At which share of Br replaced by I does the refractive index of K4Br3Cl (Im-3m) come to 1.758, within 0.004? We determine this with PBEsol in VASP. Only the settings 0, 33.3, 66.7 and 100 % are open to calculation.

We start at 100 % and obtain 1.790. A first result above the target at the outermost setting leaves only one direction open. The search therefore turns to 33.3 % and finds 1.731. A straight line through the two latest results crosses the target near 64 %. We therefore calculate at 66.7 %, the nearest setting, and get 1.760. This is close enough to the target of 1.758, which ends the search after three runs.